### Searching among crystals of space group P3m1 for a wanted effective hole mass

Here we search 12 crystals of space group P3m1 for one with an effective hole mass of 0.525 mₑ, with a tolerance of 0.010 mₑ. Each step is an LDA calculation in SIESTA for a single candidate. The geometry of each crystal comes from an earlier relaxation with PBEsol, a separate method. From earlier calculations, we already know the minimum direct gap of each candidate. They are listed here.

```
candidate   minimum direct gap (eV)
Zn3Cd3SeS5                     0.65
MgZn2O3                        1.35
MgZnSe2                        1.67
ZnPbSe2                        1.37
AlGa5P6                        1.33
Zn6TeSe4S                      0.45
YScN2                          1.86
AlGa5N6                        2.29
AlGa5As6                       0.50
ZnHgS2                         0.45
GaInP2                         0.57
AlGa2P3                        1.84
```

Earlier results for crystals of space group P3m1 show that those with a larger minimum direct gap mostly have a larger effective hole mass. We can use this to guide our choice.

Starting with AlGa5P6, we get an effective hole mass of 0.267 mₑ.

We are below the target, so we go to YScN2, whose minimum direct gap of 1.86 eV is larger. This gives 0.436 mₑ.

If the minimum direct gap and the result were linked by a straight line, the target would sit at about 2.14 eV. We choose AlGa5N6, whose minimum direct gap of 2.29 eV is closest, and get 0.527 mₑ.

This is within the tolerance of the target, so this crystal is the one we were looking for.